At which strain along [11-20] under uniaxial stress does the lattice thermal conductivity at 300 K of Li2ZrN2 (P-3m1) reach 9.9 W/(m K), within 0.1 W/(m K)? Calculations with PET-OMat-S in UPET 0.3.1 answer this. Runs are possible only at -1, 0, +1 and +2 %.

At −1 %, the first run gives 10.9 W/(m K). Too high: that was the outcome of the first run, made at the end of the available range. With the search now confined to one side, +1 % is tried next and gives 9.4 W/(m K). Drawing a straight line through the last two points puts the target near +0.3 %, so 0 % comes next and gives 9.9 W/(m K). Target reached: 0 % gives 9.9 W/(m K), close enough to 9.9 W/(m K), after three runs in all.